Finding the biaxial strain in its plane that gives SnSe (single layer) the wanted maximum zone-centre phonon frequency without LO shift

The question for SnSe (single layer) is at which biaxial strain in its plane its maximum zone-centre phonon frequency without LO shift reaches 208.46 cm⁻¹, within 0.60 cm⁻¹. I am answering it with LDA calculations in CP2K. My runs are restricted to 0, +1.5, +3 and +6 %.

I started at 0 %, which gives 200.45 cm⁻¹. First run: extreme setting, value too low. Remaining settings lie on one side. Run at +1.5 % gives 205.20 cm⁻¹. The linear estimate from the last two runs is about +2.5 %. At +3 %, the nearest setting I can use, the result is 208.36 cm⁻¹. This result lies within the tolerance, and I ended the search at this point.